The task is to find the biaxial strain in the (0001) plane at which AlB2N3 (P6_3mc) has a minimum direct gap of 6.670 eV, within 0.010 eV, using HSE06@PBE in GPAW. Relaxation of the crystal structures was done first, with LDA. Calculations are available only at the following settings: -0.5, 0, +0.5 and +1 %.

The search begins at 0 %, with a result of 6.535 eV. This is too low, and one run does not show which way to go. A second run at +1 % gives 6.668 eV. With this value inside the tolerance, the search is complete after two runs.